### The density of TaGaNi3Cu3 (Pmmm) as a function of pressure

For TaGaNi3Cu3 (Pmmm), we need the pressure at which its density comes to 11.158 g/cm³ within 0.040 g/cm³. We find it with PBEsol runs in Quantum ESPRESSO. Only the settings 0, 4, 8 and 12 GPa are available for runs.

At 0 GPa, the first result is 10.675 g/cm³. The value so far is too low. Since pressure raises the density, the next run uses 8 GPa, which gives 11.085 g/cm³. Not far enough yet. The next run, at 12 GPa, yields 11.271 g/cm³. Among the available settings, none meets 11.158 g/cm³ within the tolerance. The two neighbours 8 GPa and 12 GPa enclose it, with 8 GPa closest at 11.085 g/cm³. Linear interpolation between their results gives about 9.6 GPa.